Screening crystals of space group Fm-3m for a target formation energy

Using SIESTA with vdW-DF-cx, I determine which of 13 crystals of space group Fm-3m has a formation energy of 0.8417 eV/atom, to within 0.2000 eV/atom, by calculating one candidate after another.

Known beforehand is the mean atomic mass of each candidate, as listed here:

```
candidate  mean atomic mass (u)
CaTiF6                     25.2
Li3Hg                      55.4
Ba2HfTiO6                  59.7
MgSc6CdC2                  43.0
CaHfF6                     41.6
BaCaNb2O6                  45.9
Cu6PdPt                    85.3
NiCu6Pt                    79.4
Cd6Mo                     110.1
CaZrF6                     30.7
Ag3W                      126.9
Rb2AgPdF6                  49.9
K3LaBr6                    73.6
```

In earlier results for crystals of space group Fm-3m, the ones with a higher mean atomic mass have mostly shown a higher formation energy. This guides which candidate I try next.

I begin with K3LaBr6 and obtain a formation energy of -2.0704 eV/atom. With the result below the target, I go to a higher mean atomic mass and calculate Ag3W (126.9 u). It gives 0.8390 eV/atom. That matches the target of 0.8417 eV/atom within the tolerance, and I stop after two runs.